### Which of the crystals that contain tellurium has the wanted density?

This example searches among 16 crystals that contain tellurium. The goal is a density of 7.32 g/cm³, within 0.10 g/cm³. Each run calculates one candidate with PET-OMat-S in UPET 0.3.1.

The mean atomic mass of each candidate is already known. It is listed below.

```
candidate	mean atomic mass (u)
Cu3TeSe2 (P3m1)	79.36
SnPb4Te4Se (R3m)	153.69
Mg3Te2Se (Immm)	67.85
Zn2Hg6Te6SeS (R3m)	138.18
Nb5Te4 (I4/m)	108.33
Hg3TeS2 (I-4m2)	132.25
NaBiTe2 (I4_1/amd)	121.79
ReTe2 (Pa-3)	147.14
Na6GeTe (P-6m2)	42.27
Zn8Te3SeS4 (P3m1)	69.57
Mg2Cd2Te3S (Pmm2)	86.04
GeSnTeSe (P4/mmm)	99.48
Zr6MnTe2 (P-62m)	95.28
B2Te5 (I4/m)	94.23
CrCoTe4 (P2_1/c)	103.55
AlAgTe2 (I-42d)	97.51
```

For crystals that contain tellurium, earlier results link the two properties: a higher mean atomic mass mostly comes with a higher density. This tells us which candidate to try. We start with Cu3TeSe2. The result is 6.17 g/cm³. This is too low. So we pick a crystal with a higher mean atomic mass: AlAgTe2, with 97.51 u. It gives 5.15 g/cm³. For AlAgTe2 the value moved the wrong way. The rule of thumb fails here. The mean atomic mass alone does not decide the result. We continue. We are too low. A crystal with a higher mean atomic mass should help. Hg3TeS2 has 132.25 u and gives 7.29 g/cm³. So this is the crystal we wanted. The search took three runs.